The minimum direct gap of Ga8GeSnO16 (P-1) should come to 2.279 eV, within 0.010 eV. The biaxial strain in the (010) plane that achieves this is sought with PBEsol+D3 in SIESTA. Geometries were taken from r2SCAN relaxations done before these calculations. At -3, -2, -1 and 0 % a run is possible, and at no other setting.

Run one: 0 %, giving 2.044 eV.
Run one took an extreme setting and fell short. Settings on one side are all that is left. Trying -1 % gives 2.133 eV.
By a linear estimate, the target lies near -2.6 %. The next run uses the nearest setting, -3 %, and returns 2.281 eV.
Here the search ends, since the result is within the tolerance.